For MnFeNi6 (P4/mmm), the biaxial strain in the (110) plane is varied until the strain normal to the plane reaches −0.761 % within 0.200 %. All runs use PBE in VASP 6.6.1. Only the settings -2.4, -1.2, +1.2 and +2.4 % are supported for runs.

The initial run is made at −2.4 % and gives 1.794 %. It is known that a crystal that is stretched in a plane usually gets thinner across it. As the value so far is too high, +1.2 % is the appropriate next setting. It yields −0.707 %. With this result inside the tolerance, the workflow finishes after two runs.